## Search over strain along [110] under uniaxial stress for a chosen volume per atom of Mg2SiO4 (spinel)

We want the strain along [110] under uniaxial stress at which Mg2SiO4 (spinel) has a volume per atom of 9.40 Å³, to within 0.01 Å³. To find it we run MACE-MPA-0+D3(BJ) in MACE 0.3.16 at several settings. Calculations can be done at -2.4, -1.6, -0.8 and 0 %, and at no other setting.

At 0 % the result is 9.53 Å³. Our last value was too high, and since stretching a crystal usually gives it more volume, we know where to look next. The run at -1.6 % gives 9.44 Å³. Drawing a straight line through the last two points puts the target near -2.31 %. So we go to -2.4 %, which gives 9.40 Å³. This is close enough to the target of 9.40 Å³, and the search stops after three runs.